For SnAs (rock salt), we search for the strain along [001] under uniaxial stress that gives an electron mean free path at 300 K of 11.0 nm within 0.1 nm. The runs use PBEsol in the unnamed code. Calculations are available only at -1, 0, +1 and +2 %.

We start at 0 %. This gives 12.6 nm. The result is too high. To find the direction, we run at -1 % and obtain 13.0 nm. The result moved away from the target. A run on the other side, at +1 %, yields 12.0 nm. This moves toward the target but falls short. At +2 %, further on, the result is 11.0 nm. The tolerance is met, and the search ends here.